For VPt4Ge (P-6m2), we seek the biaxial strain in the (0001) plane at which the maximum atomic spin moment comes to 0.85 μB within 0.01 μB, using PBEsol calculations in VASP 6.6.1. Calculations are available only at -2.4, -1.2, 0, +1.2 and +2.4 %, so the answer must be chosen from these settings.

In the first run, at 0 %, the value obtained is 0.83 μB. This is too low, and one run does not show which way to go, so a second run follows at -1.2 %. It gives 0.81 μB. A straight line through the two latest results gives about +1.2 % for the target. The nearest available setting, +1.2 %, yields 0.85 μB. With this result inside the tolerance, the search stops.